**Finding the biaxial strain in the (0001) plane that gives SiO2 (P3_221) a target band gap**

We look for the biaxial strain in the (0001) plane at which SiO2 (P3_221) has a band gap of 5.739 eV, within 0.005 eV, and run PBEsol calculations in Quantum ESPRESSO 7.5 to find it. For this question, the data set offers runs at -1, -0.5, 0, +0.5 and +1 % and nowhere else.

The first run, at −0.5 %, gives 5.764 eV. Too high, but one run leaves the direction unknown. We therefore run at 0 %, which yields 5.739 eV. This lies within the tolerance, so the search stops.